Among 12 crystals of space group C222, the aim was to find one with a bulk modulus of 71 GPa within 5 GPa. The bulk modulus was calculated for one candidate at a time with SevenNet-0 in SevenNet 0.13.0. Earlier calculations had given the formation energy of every candidate. These values are collected in the following table.

| candidate | formation energy (eV/atom) |
|---|---|
| Al6P5N | -0.672 |
| CuAuSn8 | -0.042 |
| Ga6P5N | -0.320 |
| NiAuSn8 | -0.129 |
| In6P5N | -0.090 |
| W2MoSi6 | -0.428 |
| In6SbAsP4 | -0.179 |
| AlIn3Au2Sb6 | -0.086 |
| ZrTi2MoSi8 | -0.578 |
| Ti3NbO8 | -2.938 |
| HfTa2Si6 | -0.492 |
| Hf2CoNi3Si4 | -0.783 |

Earlier results for crystals of space group C222 showed that those with a higher formation energy mostly had a lower bulk modulus. This guided the choice of candidates.

The initial candidate, In6SbAsP4, gave a bulk modulus of 48 GPa.

Since the value fell short of the target, the next candidate had a lower formation energy. This was W2MoSi6 (-0.428 eV/atom), which gave 207 GPa.

The result was too high, so a crystal with a higher formation energy was chosen next: Ga6P5N, with a formation energy of -0.320 eV/atom. It gave 72 GPa.

This matched the target of 71 GPa within the tolerance, so this crystal was the one being looked for.